The task here is to find the biaxial strain in the (001) plane at which the mean nearest-neighbour distance of Sc4Al3N7 (Immm) comes to 2.1276 Å, within 0.0020 Å. We answer it by calculation with MACE-MPA-0 in MACE. Calculations are available only at the following settings: -2.4, -1.2, 0, +1.2 and +2.4 %.

The first run, at -2.4 %, gives 2.0998 Å. It helps here to recall that stretching a crystal usually moves its atoms apart. The value obtained so far is too low, so the next run uses 0 %, on the side this indicates, and yields 2.1282 Å. The result meets the target of 2.1276 Å within the tolerance, which ends the search after two runs.